Locating the biaxial strain in the (11-20) plane at which Hf4C3N (R-3m) reaches a target strain normal to the plane

The question is which biaxial strain in the (11-20) plane brings the strain normal to the plane of Hf4C3N (R-3m) to -1.1 %, within 0.1 %. Calculations with PBEsol in VASP answer it. Runs are available only at -2.4, -1.2, +1.2 and +2.4 %.

The first run, at +1.2 %, gives -0.6 %.

The result so far is too high, and a crystal that is stretched in a plane usually gets thinner across it. This points to +2.4 %, which gives -1.1 %.

The target was -1.1 %. This result is within tolerance, and the search stops here.